Among 11 crystals of space group R32, we seek one whose band gap equals 4.541 eV within 0.200 eV. The band gap is computed with r2SCAN in VASP 6.6.1, for a single candidate per run.

Earlier calculations already give the mean nearest-neighbour distance for every candidate. These values are collected in the following table.

| candidate | mean nearest-neighbour distance (Å) |
|---|---|
| CdSnO3 | 2.1117 |
| SrTiAl2O6 | 1.9085 |
| MgHfAl2O6 | 1.9007 |
| SrZrAl2O6 | 1.9579 |
| SrHfAl2O6 | 1.9534 |
| Nb3Ga2W3 | 2.6020 |
| Ru5Mo3 | 2.5045 |
| Ta5Mo3 | 2.6561 |
| Nb3Pt2Mo3 | 2.6081 |
| GaAg3O3 | 1.9587 |
| KBe2BH2O3 | 1.5515 |

Among crystals of space group R32, a larger mean nearest-neighbour distance mostly goes with a smaller band gap, as earlier results show. We use this to choose which candidate to calculate.

Run 1: Ru5Mo3, which gives 0.000 eV. That is too low, so a crystal with a smaller mean nearest-neighbour distance is next: KBe2BH2O3, with a mean nearest-neighbour distance of 1.5515 Å. It gives 5.262 eV. The value exceeds the target. A candidate with a larger mean nearest-neighbour distance is MgHfAl2O6 (1.9007 Å), and its result is 4.514 eV. The search is complete: this is the crystal we were after, found after three runs.